Finding the right share of Hg replaced by Cd for a target lattice parameter c of CaHg (CsCl type)

The question here: at what share of Hg replaced by Cd does the lattice parameter c of CaHg (CsCl type) reach 6.459 Å, within 0.006 Å? We answer it with PBEsol calculations in VASP 6.6.1. Calculations can be done at 0, 33.3, 66.7 and 100 % and at no other settings.

Our first calculation is at 66.7 %, and it gives 6.501 Å.

Too high so far. A second run at 100 %, to learn the direction, gives 6.528 Å.

The last two runs, joined by a straight line, point to roughly 15 %. We take 0 %, the nearest option, which gives 6.445 Å.

The runs at 0 % and 66.7 % fall on either side of the target. A run at 33.3 %, in between, gives 6.474 Å.

The target of 6.459 Å lies between the results for 0 % and 33.3 %, but neither is within the tolerance. The closest is 0 %, with 6.445 Å. A straight line between the two results would reach the target at about 16 %.